We search 13 crystals of space group Pmm2 for a minimum direct gap of 0.791 eV, within 0.100 eV, running PBEsol in VASP for one candidate at a time.

The candidates and their mean nearest-neighbour distance, as found in earlier calculations, are these:

| candidate | mean nearest-neighbour distance (Å) |
|---|---|
| Cd6Te2SeS3 | 2.605 |
| Mg3SbP | 2.660 |
| Al2In2Sb3P | 2.578 |
| MgZr2PbO6 | 2.025 |
| GaIn3AsP3 | 2.498 |
| Al4Sb3P | 2.526 |
| Ba2LaNbO6 | 2.128 |
| BaZr2SnO6 | 2.156 |
| Al2In2As3P | 2.469 |
| SrTi2PbO6 | 2.028 |
| AlGa2InSb4 | 2.680 |
| Al5InSb2As4 | 2.525 |
| ZnGeCS | 2.061 |

Among crystals of space group Pmm2, a larger mean nearest-neighbour distance has mostly gone with a smaller minimum direct gap in earlier results, and this guides which candidate we try. First up is Ba2LaNbO6, which gives 2.788 eV. The last value is too high. A larger mean nearest-neighbour distance points to Al2In2Sb3P, at 2.578 Å, which gives 0.348 eV. From the last two results, a linear estimate places the target at a mean nearest-neighbour distance of about 2.496 Å. Among the candidates left, GaIn3AsP3 with 2.498 Å is nearest. It gives 0.377 eV. That's too low, so next is a crystal with a smaller mean nearest-neighbour distance: Al2In2As3P, at 2.469 Å. It gives 0.845 eV. The result is close enough to 0.791 eV, so we have found the crystal we were after.